Which of the crystals of space group C2 has the wanted volume per atom

The task here is to find, among 10 crystals of space group C2, a crystal whose volume per atom is 12.0 Å³ within 0.1 Å³. Each candidate is calculated in turn with PBE+U in VASP.

For every candidate we already know the mean atomic mass, as given in the following table.

```
candidate,mean atomic mass (u)
V2NiCuO7,30.56
Li5CrGe2O8,22.50
Mg4V6O13,26.56
NbFe3Co2O8,36.16
Li4Cr3FeO8,22.97
LiCrAs2O7,29.16
Cs2Fe4GeO9,44.11
Sr2CoCu2O5,44.13
CrCo4SiO8,31.70
La8Co4O17,55.83
```

For crystals of space group C2, earlier results indicate that the volume per atom is mostly larger where the mean atomic mass is higher. The choice of candidates follows this trend.

For Cs2Fe4GeO9, the first candidate, the calculation yields 21.0 Å³.

Since the value is too high, we choose Li4Cr3FeO8, which has a lower mean atomic mass of 22.97 u. The calculation yields 9.2 Å³.

If the value changed linearly with the mean atomic mass, the target would lie at about 27.99 u. Of the candidates still open, LiCrAs2O7 (29.16 u) is the closest, and it gives 12.0 Å³.

This is close enough to the target of 12.0 Å³, so this is the crystal we set out to find.